The question addressed is which of 12 crystals that contain niobium has a volume per atom of 10.9 Å³, within 0.3 Å³. The volume per atom is calculated one candidate at a time with PBEsol in VASP 6.6.1.

Known values of the mean atomic mass are available for every candidate, as listed here.

```
candidate	structure	mean atomic mass (u)
Li5NbO5	C2/m	18.9
Rb2TaNbO6	Fm-3m	54.1
NbCo2	P6_3/mmc	70.3
Nb2O5	C2/c	38.0
Ta2Nb3	R-3m	128.1
Sr2NbAlO6	Fm-3m	39.1
Nb2AlN	R-3m	56.7
NbMo2B6	R-3m	38.9
LiNbO3	R3	29.6
NbTeO	Pmn2_1	78.8
NbSi6C7	R3m	24.7
Nb2V2WC5	R-3m	53.2
```

Among crystals that contain niobium, a higher mean atomic mass has mostly been found together with a larger volume per atom in earlier results. The choice of the next candidate is guided by this.

A first calculation was made for Ta2Nb3, giving 17.5 Å³.

Since the result was too high, Nb2AlN was chosen next for its lower mean atomic mass of 56.7 u. A value of 13.9 Å³ was obtained.

The last result lies above the target, which points to a crystal with a lower mean atomic mass. NbSi6C7, at 24.7 u, produces 10.8 Å³.

Since this crystal meets the target, it is taken as the result of the search, which required three runs.